## Screening of crystals that contain carbon by linear thermal expansion coefficient at 300 K

Using PBEsol in Quantum ESPRESSO 7.5, the linear thermal expansion coefficient at 300 K of 13 crystals that contain carbon is calculated one candidate at a time until one lies within 0.2 ×10⁻⁶/K of 5.8 ×10⁻⁶/K. Values of the formation energy for all candidates were available from earlier calculations and are collected below.

```
candidate    structure  formation energy (eV/atom)
CaCN2             R-3m                     -0.9541
HfTi2C3         I4/mmm                     -0.8982
TiTaC2          P4/mmm                     -0.8659
ZrHfC2          P4/mmm                     -0.9754
Sc3AlC           Pm-3m                     -0.6311
HfC          rock salt                     -1.0202
SiC             P6_3mc                     -0.2788
HfNb3C4          Pm-3m                     -0.7325
TiNbC2           P-6m2                     -0.5640
SiC        zinc blende                     -0.2729
Ta2C         CdI2 type                     -0.6627
Zr2CN           P4/mmm                     -1.4989
Ti4CN3           Pm-3m                     -1.7253
```

Among crystals that contain carbon, a higher formation energy has mostly gone with a smaller linear thermal expansion coefficient at 300 K in earlier results, and the search uses this as a guide.

The first candidate is ZrHfC2, with a linear thermal expansion coefficient at 300 K of 5.4 ×10⁻⁶/K. The value is too low, so we turn to HfC, whose formation energy is lower at -1.0202 eV/atom. Its result is 5.3 ×10⁻⁶/K. The result for HfC moved away from the target, against the rule of thumb, so the formation energy is not all that counts. The search continues. Being below the target, this calls for a lower formation energy. Zr2CN, at -1.4989 eV/atom, gives 5.8 ×10⁻⁶/K. This crystal meets the target of 5.8 ×10⁻⁶/K within the tolerance, and the search stops.